**Finding the biaxial strain in the (001) plane that gives W3MoTe4Se4 (Pm) the wanted density**

Here the target is a density of 8.765 g/cm³ for W3MoTe4Se4 (Pm), within 0.030 g/cm³, and the quantity we vary is the biaxial strain in the (001) plane. Calculations are done with r2SCAN+D3(BJ) in VASP 6.6.1. Keep in mind that calculations are available only at -3, -1.5, 0, +1.5 and +3 %, so the answer has to be one of these settings.

The calculation at +1.5 % comes out at 8.362 g/cm³. So far the result is too low. Recall that stretching a crystal usually lowers its density. Following that, we try 0 % next and obtain 8.479 g/cm³. From the last two runs, a linear estimate gives roughly −3.7 %. The closest available choice is −3 %, where we find 8.783 g/cm³. The result lies within the tolerance, and we are done.